Question for this entry: at which share of In replaced by Ga does the lattice parameter a of InAs (zinc blende) come to 5.723 Å (within 0.020 Å)? I answer it with LDA runs in VASP. I can only run the calculations at 0, 25, 50, 75 and 100 %.

At 0 % the result is 6.038 Å.

My starting point was already at the end of the range, and the result there was too high. That leaves only one direction to go, so the next run was 50 %, which gave 5.827 Å.

The last two runs, joined by a straight line, point to about 75 %. The closest I can take is 75 %, which gives 5.718 Å.

Close enough to 5.723 Å. Search done.